### Search over the biaxial strain in the (001) plane for a target mean nearest-neighbour distance of K2PtBr4 (P4/mmm)

The aim of this part was to find the biaxial strain in the (001) plane at which the mean nearest-neighbour distance of K2PtBr4 (P4/mmm) reached 2.7661 Å, within 0.0009 Å. To answer this, calculations were run with PBE in GPAW. Runs were possible only at the settings 0, +0.8, +1.6 and +2.4 %, so the calculations were limited to these values.

The first setting tried was 0 %, and the result was 2.7548 Å. At this point the value was too low. From physics, stretching a crystal usually moves its atoms apart. Following this, +1.6 % was run next and gave 2.7633 Å. A straight line through the last two runs reached the target at about +2.13 %. The nearest available setting was +2.4 %, which gave 2.7676 Å. In the end no available setting worked. The target, 2.7661 Å, was between the values from +1.6 % and +2.4 %, and both missed the tolerance. The best of these was +2.4 % at 2.7676 Å. A linear fit between the two results suggested about +2.12 %.

The following table summarises the runs described above in the order in which they were performed.

```
strain (%),mean nearest-neighbour distance (Å)
0,2.7548
1.6,2.7633
2.4,2.7676
```